### Target linear thermal expansion coefficient at 300 K of Mo (bcc): scan over share of Mo replaced by V

We searched for the share of Mo replaced by V that brought the linear thermal expansion coefficient at 300 K of Mo (bcc) to 6.7 ×10⁻⁶/K, within 0.2 ×10⁻⁶/K, using PBEsol calculations in VASP 6.6.1. Runs were limited to 0, 25, 50, 75 and 100 %, and the answer was sought among these settings only.

Starting at 75 %, the calculation returned 7.2 ×10⁻⁶/K. The value was above the target. Since a single run gave no direction, we tried 100 % next, which gave 8.1 ×10⁻⁶/K. Drawing a straight line through the last two results gave about 61 % for the target. The run at 50 %, the nearest possible setting, gave 6.1 ×10⁻⁶/K. The search ended without a match. Between 50 % and 75 %, which are neighbours among the available settings, the result crossed 6.7 ×10⁻⁶/K, yet neither value was close enough. Of the two, 75 % was closer with 7.2 ×10⁻⁶/K. Interpolating linearly gave an estimate of about 64 %.